There are 8 crystals of space group R3 to choose from. The aim is a band gap of 0.94 eV, within 0.10 eV. Candidates are calculated one after the other with PBE in VASP. All structures had already been relaxed with PBEsol. This is a different method from the one used for the values.

Before the search, the mean atomic mass is known for all candidates. Here are the values.

| candidate | mean atomic mass (u) |
|---|---|
| Cr2AlCuS6 | 39 |
| Cr2AlCuTe6 | 96 |
| Al3InO6 | 29 |
| ScFeBi2O6 | 61 |
| Ir3RuSn4 | 144 |
| Hf3Si3N8 | 52 |
| ScGaIn2O6 | 44 |
| Cr2AlCuSe6 | 67 |

We use a rule from earlier results for crystals of space group R3. In these crystals, the band gap mostly falls as the mean atomic mass rises. So a higher mean atomic mass points to a smaller band gap. The search begins with Hf3Si3N8, which gives 2.81 eV. This result is too high. A crystal with a higher mean atomic mass is tried next. That is Cr2AlCuTe6, with a mean atomic mass of 96 u. It gives 0.00 eV. The value is too low. We therefore choose a crystal with a lower mean atomic mass. That crystal is Cr2AlCuSe6, with 67 u. It gives 0.00 eV. This is below the target. A lower mean atomic mass should help. ScFeBi2O6 has a mean atomic mass of 61 u, and its result is 0.88 eV. This is within the tolerance of the target. This crystal is the one we were looking for.